Finding the share of Hg replaced by Ag that gives Li3Hg (Fm-3m) a chosen lattice parameter a

In this part I wanted to find out at which share of Hg replaced by Ag the lattice parameter a of Li3Hg (Fm-3m) reaches 6.547 Å, within 0.004 Å. To answer this I ran calculations with SevenNet-l3i5 in SevenNet. The settings available to me were 0, 25, 75 and 100 %, and no others.

I began with a run at 75 %, which gave 6.505 Å. With the value too low and only one point so far, I needed a second run to see the trend. At 25 % I got 6.546 Å. Since this lies within the tolerance, I took it as the final result and stopped.